Using VASP 6.6.1 at the rev-vdW-DF2 level, I search for the biaxial strain in the (0001) plane that brings the strain normal to the plane of NbW3SeS7 (P3m1) to 0.237 %, with a tolerance of 0.050 %. Only the settings -1.5, -0.75, +0.75 and +1.5 % could be computed, so the answer has to be chosen from among them.

The initial run at +1.5 % gives a value of -0.538 %. At this point my result was too low. It is known that a crystal that is stretched in a plane usually gets thinner across it, so the next setting I chose was +0.75 %, and it yielded -0.283 %. From a linear estimate based on the last two runs, I expect the target near -0.78 %. I run the closest available setting, -0.75 %, and obtain 0.244 %. The result agrees with 0.237 % within the tolerance, which concluded the search. In total I made three runs.